**Finding the biaxial strain in the (0001) plane that gives CsLaS2 (R-3m) a chosen volume per atom**

This protocol describes a search for the biaxial strain in the (0001) plane at which the volume per atom of CsLaS2 (R-3m) equals 32.679 Å³ within 0.060 Å³. All runs use PBEsol in Quantum ESPRESSO 7.5. Keep in mind that calculations are possible at 0, +1, +2 and +3 % and at no other settings.

The first run, at 0 %, gives 31.474 Å³. Known from physics: stretching a crystal usually gives it more volume. With the current value too low, the search moves to +2 % and obtains 32.260 Å³. From a linear estimate through the two most recent runs, the target should lie at about +3.1 %. The next run is at +3 %, the nearest available setting, and gives 32.646 Å³. That is close enough to the target, and no further run is needed.